The goal is to find the biaxial strain in the (001) plane at which the density for K2OsBrCl5 (I4mm) comes to 3.336 g/cm³, within 0.008 g/cm³. I ran SevenNet-l3i5 calculations in SevenNet 0.13.0 at several settings. Only -3, -1.5, 0, +1.5 and +3 % are available as settings for the runs, so intermediate values can't be checked directly.

I started at 0 % and got 3.374 g/cm³.

As the value is too high and stretching a crystal usually lowers its density, the search shifts to +3 %. That run gave 3.296 g/cm³.

From the last two runs, a linear estimate gives about +1.5 %. The next run is at +1.5 %, the closest setting available, and it gives 3.338 g/cm³.

That sits within the tolerance of the target, so no further runs are needed. Total: three runs.